The task is to pick, from 11 crystals of space group P-4m2, the one whose volume per atom is 23.290 Å³ within 0.500 Å³. We work through the candidates one by one, using GFN1-xTB in tblite. For every candidate, the mean atomic mass is already known. The table lists it.

| candidate | mean atomic mass (u) |
|---|---|
| SiC3 | 16 |
| GaInP2 | 62 |
| In2AsP | 84 |
| ZrTi3Se8 | 72 |
| Al3GaIn2P6 | 47 |
| B3SbP4 | 35 |
| HfTi3S8 | 48 |
| GaInAs2 | 84 |
| Si5Sn3 | 62 |
| Ga4BiAs3 | 89 |
| In4SbAsP2 | 90 |

Earlier results tell us something helpful about crystals of space group P-4m2: those with a higher mean atomic mass mostly have a larger volume per atom. We let this guide the search.

1. The first candidate is B3SbP4, and its volume per atom comes out as 14.392 Å³.
2. To bring the value up toward the target, we try ZrTi3Se8, with a higher mean atomic mass of 72 u. The result is 22.974 Å³.

We are now close enough to the target of 23.290 Å³, and this crystal is the one we wanted.